Screening crystals that contain phosphorus for a given effective hole mass

Candidates: 12 crystals that contain phosphorus. Wanted: an effective hole mass of 0.317 mₑ, allowing 0.030 mₑ. Each is calculated in turn with PBEsol in VASP. The candidates and their band gaps, known from earlier runs:

| candidate | band gap (eV) |
|---|---|
| AlCuSn2P4 (I-4) | 0.66 |
| Ga3In3As2P4 (Cm) | 0.33 |
| SrCaPI (Pmm2) | 0.67 |
| Al6AsP5 (P3m1) | 1.15 |
| CaSiP2 (I-42d) | 1.11 |
| Al8Sb4As3P (I-4m2) | 0.59 |
| Ca8Bi3PO2 (Amm2) | 0.89 |
| Al2Ga5InP8 (I-4) | 1.49 |
| SrP2C (R-3m) | 0.79 |
| Ga2CuPSeS (C222_1) | 0.34 |
| Ga5Sb4P (I-4) | 0.30 |
| BaPCl (Cc) | 0.62 |

For crystals that contain phosphorus, a larger band gap has mostly gone with a larger effective hole mass in earlier results. This guides the choice here.

For SrP2C, taken first, the calculated effective hole mass is 0.225 mₑ.

Result below target. Next candidate Ca8Bi3PO2, whose band gap of 0.89 eV is larger. It gives 0.225 mₑ.

That is below the target. Moved to a larger band gap with CaSiP2, at 1.11 eV. Result: 0.378 mₑ.

Stopping the search here. Judging by the results and the rule behind the search, the wanted band gap should lie between 0.89 eV and 1.11 eV, and there is no untried candidate in that range. Closest so far is CaSiP2 at 0.378 mₑ, against a target of 0.317 mₑ.